The search looks among 12 crystals that contain sulfur for one with a median optical transition energy of 6.1 eV, within 0.1 eV. Candidates are calculated one by one with HSE06 in VASP 6.6.1. Earlier calculations provide the band gap of all candidates. They are listed here.

```
candidate    structure  band gap (eV)
Be8S7O            Imm2            3.8
GaInS3              Cc            2.5
CuBSeS             P-4            2.6
ZnCu2GeS4        I-42m            1.8
AlGa2Ag3S6        P31c            2.1
Ga3InS6             P1            2.9
CuBSeS      I2_12_12_1            2.6
CuBS2            I-42d            2.8
Sc2CuAgS4       P222_1            2.4
Ga2TeSeS            Cc            2.8
MgGe2SeS2       I4/mmm            0.9
Be4SO3            Imma            5.5
```

For crystals that contain sulfur, earlier results link the band gap to the median optical transition energy: where the band gap is larger, the median optical transition energy is mostly higher. The choice of candidates follows this.

A first calculation for Ga3InS6 yields 7.2 eV. The result exceeds the target. Sc2CuAgS4, whose band gap is smaller at 2.4 eV, follows and gives 6.1 eV. This is the crystal sought. The search took two runs.